Among 11 crystals that contain tellurium, the aim is to find one with a maximum zone-centre phonon frequency without LO shift of 247.3 cm⁻¹, within 6.0 cm⁻¹, calculating one candidate at a time with PET-MAD-S 1.6 in UPET 0.3.1. Earlier calculations give the mean nearest-neighbour distance of each candidate, as listed below.

```
candidate,mean nearest-neighbour distance (Å)
Hg2PbTeSe2 (Immm),2.857
Zn8Te3Se3S2 (Pm),2.440
Zn3Pb3Te5Se (P3m1),2.785
ZnCu2GeTe2Se2 (P1),2.456
Ge3TeSeS (Cm),2.585
ZnAlInTe2S2 (C2),2.421
Zn2Cd2Te3Se (R3m),2.626
Mg2Pb2TeSe3 (P3m1),2.748
In2TeS (Ima2),2.808
Cd3Te2Se (I-4m2),2.760
Cd5Hg3Te8 (Cm),2.836
```

Earlier results for crystals that contain tellurium show that those with a larger mean nearest-neighbour distance mostly have a lower maximum zone-centre phonon frequency without LO shift. This guides the choice among the candidates.

For Cd5Hg3Te8, the first candidate, the maximum zone-centre phonon frequency without LO shift comes out as 151.4 cm⁻¹. Too low a result points to a smaller mean nearest-neighbour distance, and Zn2Cd2Te3Se, at 2.626 Å, is calculated next, yielding 214.2 cm⁻¹. The result is too low, so the next candidate should have a smaller mean nearest-neighbour distance: Ge3TeSeS, at 2.585 Å, which gives 244.5 cm⁻¹. The tolerance is satisfied, which identifies this crystal as the one the search was looking for.